**Pressure required for a target effective hole mass in RbPbBr3 (cubic perovskite)**

For RbPbBr3 (cubic perovskite), the pressure giving an effective hole mass of 0.09 mₑ, within 0.01 mₑ, is located through WC calculations in FLEUR MaX-R8.1. All structures had been relaxed with PBE before these calculations. The answer must come from runs at 0, 2, 4 and 6 GPa, since these are the only settings that can be computed.

Starting at 6 GPa gives 0.06 mₑ.

The opening run at the end of the available range fell short of the target. With one side excluded, 4 GPa is tried next. It gives 0.09 mₑ.

The result lies within the tolerance, and no further runs are needed.